This search looks for the share of S replaced by Se giving MgZn2CdS4 (P3m1) a density of 3.8 g/cm³, with a tolerance of 0.1 g/cm³. Each run is a PBEsol calculation in VASP. Worth bearing in mind that runs are limited to 0, 33.3, 66.7, 91.7 and 100 %.

At 66.7 % the calculation returns 4.6 g/cm³. That is too high, and one run does not show which way to go, so a second run is made at 91.7 %. It gives 4.8 g/cm³. Wrong direction. Going to the other side, at 33.3 %, gives 4.2 g/cm³. Going the right way, though not yet far enough. At 0 % the result is 3.8 g/cm³. This meets the target of 3.8 g/cm³ to within the tolerance, and the search ends.

Summary of the runs, in chronological order:

\begin{tabular}{lr}
\hline
share replaced (\%) & density (g/cm³) \\
\hline
66.7 & 4.6 \\
91.7 & 4.8 \\
33.3 & 4.2 \\
0 & 3.8 \\
\hline
\end{tabular}